At which biaxial strain in the (100) plane does the band gap of Ca2SiO4 (I4/mmm) come to 4.966 eV, within 0.007 eV? Calculations with r2SCAN+D4, performed in the unnamed code, are used to answer this. Calculations are available only at the following settings: -1, 0, +1 and +2 %.

At 0 %, the initial run gives 4.916 eV. With the value too low and only one run available, the correct direction is unknown. A run at +2 % gives 4.835 eV. A straight line through the last two runs reaches the target at about −1.2 %. The nearest available setting is −1 %, which gives 4.969 eV. This meets the tolerance, and the search is complete after three runs.